The minimum direct gap of W2Te3Se (P3m1) is to be brought to 0.984 eV, within 0.010 eV, by adjusting the strain along [1-100] under uniaxial stress. All runs use rev-vdW-DF2 in VASP. Results can be obtained at -4.5, -3, -1.5 and 0 %. Intermediate or additional settings are not available.

The first run, at 0 %, gives 0.880 eV.

An extreme setting was used for the first run, and the resulting value fell short of the target. The remaining settings all lie on one side of it. Of these, −3 % came next and gave 1.006 eV.

The target lies between the results at −3 % and 0 %, so −1.5 % is tried next. It gives 0.949 eV.

The results for the adjacent settings −3 % and −1.5 % enclose the target of 0.984 eV, yet both lie outside the tolerance. The search thus ends without a match. The better of the two is −3 %, at 1.006 eV. Linear interpolation between the results indicates a crossing at about −2.4 %.